## Matching a wanted minimum direct gap within crystals of space group Imm2

We seek a crystal among 14 crystals of space group Imm2 with a minimum direct gap of 2.343 eV, within 0.080 eV. The minimum direct gap is computed for one candidate at a time. The calculations use PBEsol in Quantum ESPRESSO 7.5. Earlier calculations give the formation energy of each candidate. The table lists these values.

```
candidate,formation energy (eV/atom)
BaCaHf2O6,-3.45
SrTi2PbO6,-2.84
BeCd2SeS2,-0.70
Al2BAs3,-0.17
Zn2HgSe2S,-0.51
Al3AsPN,-0.57
Sn2Pb4Sb2O13,-1.47
Zn7SeS6,-0.80
AlGa2P2N,-0.45
Al3B2As3P2,-0.14
Al4InAs2P3,-0.44
Zn5TeSe4,-0.60
Al3Ga2P5,-0.51
Ga3In2As3P2,-0.26
```

For crystals of space group Imm2, formation energies and minimum direct gaps mostly move in opposite directions in earlier results. So a higher formation energy points to a smaller minimum direct gap. The choice follows this rule. First candidate: Zn2HgSe2S, with a minimum direct gap of 0.354 eV. Too low. The next candidate needs a lower formation energy. We take SrTi2PbO6, at −2.84 eV/atom. The result is 2.210 eV. The result lies below the target. So we move to a lower formation energy. BaCaHf2O6, with −3.45 eV/atom, gives 4.173 eV. Result: no crystal found. According to the rule that guided the search, the formation energy should fall between −3.45 eV/atom and −2.84 eV/atom. The untried candidates all lie outside this range. The nearest value came from SrTi2PbO6, with 2.210 eV. In total, three runs were made.